# Search among sheets that contain selenium for a target electron affinity

This search looked for an electron affinity of 4.673 eV, within 0.030 eV, among 9 sheets that contain selenium. The electron affinity was computed candidate by candidate with PBEsol in GPAW 26.7.0. Before these calculations, the structures were relaxed with PBE+D3(BJ). Values of band gap for all candidates were available from earlier calculations and are tabulated below.

| candidate | form | band gap (eV) |
|---|---|---|
| Pt2Se3S | single layer | 0.18 |
| BiSbTeSe2 | 2 layers | 0.51 |
| Hf3Se2S4 | single layer | 0.75 |
| Zr2HfSe6 | 2 layers | 0.24 |
| HfSeS | parallel, S over S | 0.50 |
| Hf2Se3S | single layer | 0.39 |
| ZrHf2Se6 | 3 layers | 0.16 |
| Sc2CdSe4 | parallel, Se over a deeper Se | 1.21 |
| InSe | parallel, Se over a hollow | 1.01 |

The choice of candidates followed a trend seen in earlier results for sheets that contain selenium: where the band gap was larger, the electron affinity was mostly smaller.

Candidate 1, Hf3Se2S4, gave an electron affinity of 5.136 eV. Since the value exceeded the target, Sc2CdSe4 was chosen for its larger band gap of 1.21 eV. Its result was 4.336 eV. From the last two points, a straight line gave about 1.02 eV for the band gap at the target. InSe, with 1.01 eV, was nearest among those left and gave 4.463 eV. The search ended without a match. Based on the results so far and the rule that guided the search, the wanted crystal was expected to have a band gap between 0.75 eV and 1.01 eV, but no untried candidate fell in that range. The closest result was that of InSe, at 4.463 eV.